To identify a crystal with a band gap of 0.88 eV (tolerance 0.06 eV) among 14 crystals that contain sulfur, candidates were calculated sequentially with G0W0@LDA in ABINIT 10.8.3. Structures were taken from a prior relaxation with PBE+D3(BJ). The table below gives the mean atomic mass for each candidate.

| candidate | mean atomic mass (u) |
|---|---|
| ZrSnS4 (P-3m1) | 56.36 |
| Sn2Se3S (Pm) | 84.40 |
| ZrPtS4 (P3m1) | 69.09 |
| TiSnS4 (P-3m1) | 49.14 |
| GaInS2 (R3m) | 62.17 |
| SnSeS (P3m1) | 76.58 |
| GeS2 (P4_2/nmc) | 45.58 |
| ZrHfS4 (P-3m1) | 66.33 |
| MoSnS4 (P-6m2) | 57.15 |
| MoTeS (P-3m1) | 85.20 |
| WMoTe2S2 (P3m1) | 99.85 |
| Zr2SeS3 (P3m1) | 59.60 |
| SnS2 (P6_3mc) | 60.94 |
| SiS2 (Ibam) | 30.74 |

For crystals that contain sulfur, earlier results indicate that a higher mean atomic mass mostly goes with a smaller band gap. The next candidate is chosen on this basis. SnS2 is calculated first and gives 1.90 eV. Too high. Moving to a higher mean atomic mass, the next run is SnSeS (mean atomic mass 76.58 u), with a result of 1.15 eV. A straight line through the last two results puts the target at a mean atomic mass of about 82.21 u. Of the remaining candidates, Sn2Se3S comes nearest (84.40 u), and it gives 0.88 eV. This meets the target of 0.88 eV, so the search ends with this crystal after three runs.